Using MACE-MPA-0 in MACE, we calculate the elastic constant C11 of 12 crystals that contain boron in sequence until one reaches 362.5 GPa within 20.0 GPa.

Below, each candidate is given with its volume per atom from prior calculations.

```
candidate  structure  volume per atom (Å³)
InB3P4         P-4m2                14.394
LiAgB2Se4        I-4                18.835
Hf4W2BN        P-3m1                16.021
MnFeB2         I-4m2                 7.745
In5B2Sb7         R3m                31.024
LaYRu6B4      P6/mmm                13.679
LuFeBC          P4mm                11.665
TaVBe2B2       P-6m2                 9.223
Co21Pt2B6      Fm-3m                10.081
InBP2           P3m1                18.290
TlBO3           R-3c                12.066
YSc3B8        P6/mmm                10.470
```

Guided by earlier results for crystals that contain boron, in which the elastic constant C11 is mostly lower where the volume per atom is larger, the search proceeds accordingly.

The first candidate is InB3P4, with an elastic constant C11 of 188.0 GPa.

Too low: the next candidate needs a smaller volume per atom. MnFeB2, at 7.745 Å³, yields 415.9 GPa.

The last two results, joined by a straight line, point to a volume per atom of roughly 9.303 Å³. TaVBe2B2, with 9.223 Å³, is nearest among those left and returns 683.2 GPa.

The rule of thumb fails for TaVBe2B2, whose result moved away from the target. The volume per atom alone does not decide the outcome. Since the value lies above the target, we choose LaYRu6B4, a crystal with a larger volume per atom (13.679 Å³). It returns 264.3 GPa.

A linear estimate from the last two results places the target near a volume per atom of 12.634 Å³. The closest remaining candidate, TlBO3 at 12.066 Å³, yields 195.7 GPa.

Contrary to the expected trend, TlBO3 moves the result away from the target. The volume per atom is clearly not the whole story. Since the value lies below the target, we choose Co21Pt2B6, a crystal with a smaller volume per atom (10.081 Å³). It returns 357.4 GPa.

With the target of 362.5 GPa met, this crystal is the one sought, found after six runs.